The aim was to find the thickness of a film with (11-20) faces at which the surface energy of ScInN2 (R-3m) reached 2.133 J/m², within 0.006 J/m². This was determined by calculations with PET-OMAD-S in UPET. At no setting other than 4.9, 8.2, 11.5 and 14.8 Å was a run possible.

Starting at 11.5 Å, the calculation returned 2.150 J/m². Because the value was too high and the direction of change was not yet known, 14.8 Å was tried next, with a result of 2.136 J/m². The target of 2.133 J/m² was thereby met within the tolerance, and the search ended after two runs.